Among 10 crystals of space group R3, the aim was to find one with a mean nearest-neighbour distance of 1.9220 Å within 0.0200 Å. The mean nearest-neighbour distance was calculated for one candidate at a time with SevenNet-0 in SevenNet.

Known values of the mean atomic mass for all candidates were as follows.

| candidate | mean atomic mass (u) |
|---|---|
| Li7TiO6 | 13.7 |
| LiSn2BiO6 | 54.9 |
| Mg2ZrSiO6 | 26.4 |
| Al3BiO6 | 38.6 |
| Li7ZrO6 | 16.8 |
| Na2TaNbS6 | 51.2 |
| Ti3AlO6 | 26.7 |
| TiFe3O6 | 31.1 |
| Si7Ge | 33.7 |
| Li7HfO6 | 23.1 |

Earlier results for crystals of space group R3 had shown a tendency for those with a higher mean atomic mass to have a larger mean nearest-neighbour distance as well, and the search made use of this.

The initial candidate, Li7ZrO6, gave a mean nearest-neighbour distance of 1.9593 Å. As the last result was too high, the search moved to a lower mean atomic mass and took Li7TiO6 (13.7 u), giving 1.9375 Å. This crystal met the requirement, and the search ended after two runs.